### The mean nearest-neighbour distance of Ca5ZnO6 (P-6m2) as a function of biaxial strain in the (0001) plane, and where it hits the target

The aim is to find the biaxial strain in the (0001) plane at which Ca5ZnO6 (P-6m2) has a mean nearest-neighbour distance of 2.2539 Å, to within 0.0008 Å. The runs use PET-OMat-S in UPET. Only the settings -1.5, 0, +1.5 and +3 % are available, so the search is limited to these values.

Run one is at -1.5 %. It gives 2.2379 Å. The current value is too low. From physics, stretching a crystal usually moves its atoms apart. That points us to 0 %, and the run gives 2.2424 Å. A straight line through the last two runs reaches the target at about +3.8 %. The nearest available setting is +3 %, which gives 2.2542 Å. The value lies within the tolerance of the target, so no further runs are needed.

Here is every run from the steps above, listed in the order we made them.

```
strain (%)  mean nearest-neighbour distance (Å)
-1.5                                     2.2379
0                                        2.2424
3                                        2.2542
```